Screening crystals of the Cu3Au type for a given shear modulus

Which of the 11 crystals of the Cu3Au type has a shear modulus of 73.40 GPa, to within 4.00 GPa? Calculations with PBEsol in CP2K answer this, taking one candidate at a time. Values of formation energy for the candidates, from earlier calculations:

| candidate | formation energy (eV/atom) |
|---|---|
| NbCd3 | 0.1200 |
| TaCd3 | 0.2786 |
| InCd3 | 0.0297 |
| TiAl3 | −0.3812 |
| TaPt3 | −0.5944 |
| TiNi3 | −0.4924 |
| AgPb3 | 0.1084 |
| AlPd3 | −0.6396 |
| SnPb3 | −0.0172 |
| TiPd3 | −0.6774 |
| CaIn3 | −0.3566 |

For crystals of the Cu3Au type, earlier results indicate that the shear modulus is mostly lower where the formation energy is higher. The search uses this as a guide.

1. Starting with AgPb3, the calculated shear modulus is 11.21 GPa.
2. The result falls short of the target. The next candidate has a lower formation energy: TiNi3 (−0.4924 eV/atom), giving 111.03 GPa.
3. From a straight line through the two latest results, the formation energy sought is about −0.2659 eV/atom, so CaIn3, whose formation energy of −0.3566 eV/atom is nearest among those remaining, is calculated next. It gives 22.75 GPa.
4. A straight line through the last two results puts the target at a formation energy of about −0.4345 eV/atom. Of the crystals left, TiAl3 comes nearest, with −0.3812 eV/atom, and gives 72.91 GPa.

The tolerance is met, and this crystal is the one looked for. The search took four runs.